We search among 9 crystals of space group I-4m2 for one whose elastic constant C33 equals 456.25 GPa to within 10.00 GPa. Each candidate is calculated in turn, using LDA in the unnamed plane-wave code.

Before the search begins, it helps to recall the formation energy of each candidate, which earlier calculations have already provided. These values are given in the following table.

| candidate | formation energy (eV/atom) |
|---|---|
| CaCoNiSn2 | -0.32 |
| Si2Ge3C | 0.39 |
| LaNbSi2O8 | -3.14 |
| Sc2SeO2 | -3.03 |
| Si2Pb3C | 0.91 |
| LaNbSiGeO8 | -2.85 |
| CaCoNiSi2 | -0.72 |
| ScNbSiGeO8 | -2.95 |
| YNbSiGeO8 | -2.97 |

Earlier results for crystals of space group I-4m2 show that those with a higher formation energy mostly have a lower elastic constant C33. This trend guides the choice of which candidate to try next. Taking CaCoNiSn2 first, we obtain 135.55 GPa. Being below the target, the result points toward a lower formation energy, so we calculate LaNbSi2O8 (-3.14 eV/atom) and find 457.38 GPa. This crystal is therefore the one the search was looking for.